## Finding a target formation energy among crystals of space group P2/m

Goal: among 12 crystals of space group P2/m, find one with a formation energy of -0.992 eV/atom within 0.050 eV/atom. Each candidate is calculated in turn with r2SCAN using VASP 6.6.1. Each candidate's mean nearest-neighbour distance, known from earlier calculations, is shown in the table.

```
candidate	mean nearest-neighbour distance (Å)
Zn2PbN2	2.1034
Mg2ZnCu3S6	2.3894
ScAl2GaN4	2.0647
Pb3TeSe2	3.1233
Sn3TeSe2	3.0419
Nb2O5	1.9225
Al5Ni2Ru3	2.5075
Sc2AlGa3N6	2.1232
Ge3TeSe2	2.8456
ScGa2InN4	2.1613
Sn6SeS5	2.9095
HfMoTe2Se2	2.6592
```

Guiding the choice is a trend from earlier results for crystals of space group P2/m: those with a larger mean nearest-neighbour distance mostly have a higher formation energy.

The first candidate is Mg2ZnCu3S6, and its formation energy comes out as -0.727 eV/atom.

Too high. Turning to a smaller mean nearest-neighbour distance, the next candidate is Sc2AlGa3N6 (2.1232 Å), which gives -1.006 eV/atom.

That matches the target of -0.992 eV/atom, so this is the crystal the search was looking for. Total: two runs.